At which biaxial strain in the (0001) plane does the minimum optical phonon frequency of SiO2 (P3_221) come to 115 cm⁻¹, within 1 cm⁻¹? We answer this with PBEsol calculations in VASP 6.6.1. Runs are possible only at -1, 0, +1 and +2 %.

Run 1 at 0 % gives 122 cm⁻¹. This is too high, and one run does not show which way to go, so a second run follows at +1 %. It gives 115 cm⁻¹. This is within tolerance of the target, so the search ends.